## Li4BrCl3 (Cmmm): strain along [100] under uniaxial stress required for a target band gap

We seek the strain along [100] under uniaxial stress at which the band gap of Li4BrCl3 (Cmmm) reaches 5.153 eV within 0.008 eV, using calculations with LDA in Elk. All crystal structures were relaxed beforehand with PBE. Calculations are available only at -3, -2, -1 and 0 %.

A first run at 0 % gives 5.101 eV. The first run, at the limit of the available settings, gave too low a value. Only the settings on one side are left, and -1 % is tried next: 5.156 eV. This lies within tolerance, so the search stops after two runs. Between the runs, interpolation gives about -0.95 % for exactly 5.153 eV.